## Picking a crystal from films that contain bismuth by its net spin moment per atom

Which of 11 films that contain bismuth had a net spin moment per atom of 0.87 μB, within 0.06 μB? To find out, we calculated the net spin moment per atom of one candidate at a time, using PBE in VASP 6.6.1.

The density of states near the Fermi level of each candidate was already known from earlier calculations. We listed these values in the table below.

```
candidate        crystal structure                     film  DOS within 0.2 eV of the Fermi level (states/eV per atom)
Fe2CuAuBi2(001)              P-4m2                    7.6 Å                                                        1.1
Mn4Al2BiSb(100)                  –  10 Å, Bi at the surface                                                        0.7
VBiN2F2(010)                  Cmmm                    3.8 Å                                                        0.7
Mn2BiSb(11-20)               P-6m2                    4.2 Å                                                        0.7
VAlBi(0001)                 P3_112                    7.2 Å                                                        0.8
Mn3Bi2As(10-10)                  –  11 Å, As at the surface                                                        0.5
CaMnBi2(100)                P4/nmm                    9.1 Å                                                        0.7
MnBi(10-10)                      –  11 Å, Bi at the surface                                                        0.5
Ce2BiO2(101)                I4/mmm                    3.9 Å                                                        1.9
Mn3Bi2P(10-10)                   –   11 Å, P at the surface                                                        0.5
MnBiSb3(110)                     –   8 Å, Bi at the surface                                                        0.6
```

We used a trend seen in earlier results for films that contain bismuth: those with a higher density of states near the Fermi level mostly had a smaller net spin moment per atom. This guided which candidate we picked.

1. We began with Mn3Bi2As(10-10) and obtained a net spin moment per atom of 1.79 μB.
2. The last value was too high, so we looked for a higher density of states near the Fermi level. With 1.1 states/eV per atom, Fe2CuAuBi2(001) fit, and it gave 0.90 μB.

Its result fell within the tolerance of the target, and we ended the search after two runs.